Search for the share of Zn replaced by Cd that brings the band gap of ZnO (zinc blende) to 0.697 eV, within 0.040 eV, using r2SCAN calculations in VASP. Structures were relaxed beforehand with PBE. The available settings are 0, 25, 50 and 75 %. No runs are possible between or beyond them.

First run at 75 %: 0.185 eV. A value below the target at the end of the range leaves only one direction open. The run with 50 % comes next and gives 0.347 eV. The change was in the right direction but too small. Continued to 0 %, which gives 1.053 eV. The last two runs, joined by a straight line, meet the target at roughly 25 %. Using 25 %, the nearest available, gives 0.687 eV. That meets the target of 0.697 eV within tolerance. No further runs needed.